Below, the biaxial strain in the (0001) plane is varied for PtRu4 (P-3m1) until its volume per atom lies within 0.030 Å³ of 13.953 Å³. The calculations were done in UPET with PET-OMat-S. Keep in mind that runs exist for -3, -2, -1 and 0 % only.

Starting at 0 %, we obtain 14.152 Å³.

Given that the value is too high and that stretching a crystal usually gives it more volume, the appropriate next setting is −1 %. It yields 13.958 Å³. This meets the target within the tolerance. In total the search took two runs.